The question here is at which biaxial strain in the (001) plane the shear modulus of Mg3ZnO4 (Pm-3m) reaches 114 GPa, within 1 GPa. We answer it with PBEsol calculations in Quantum ESPRESSO 7.5. Only the settings -3, -2, -1 and 0 % were available for the runs.

At 0 %, the starting point, the result is 110 GPa. The starting setting was at one end of the range, and the value it produced is too low. This leaves only settings on one side to try. We therefore continue with -1 %, which yields 114 GPa. That meets the target: at -1 %, the value is 114 GPa.